Calculations with LDA in CP2K 2026.2 are used to determine the strain along [1-100] under uniaxial stress at which Ni (hcp) reaches a transverse strain of 0.3 %, allowing a deviation of 0.1 %. Calculations are available only at -1.6, -0.8, +0.8 and +1.6 %, so the answer can be given only in terms of these settings.

The search begins at +1.6 %, where the calculation yields -0.5 %. The present value is too low. Given that a crystal that is stretched in one direction usually shrinks across it, the appropriate step is towards +0.8 %, and the run at that setting returned -0.2 %. The last two runs, joined by a straight line, suggest that the target lies at about -0.53 %. The next run therefore uses -0.8 %, the nearest setting available, and gives 0.2 %. Since this agrees with the target of 0.3 % within the tolerance, no further runs are needed.

For reference, the table that follows lists every run discussed so far, arranged in the sequence in which it was performed.

| strain (%) | transverse strain (%) |
|---|---|
| 1.6 | -0.5 |
| 0.8 | -0.2 |
| -0.8 | 0.2 |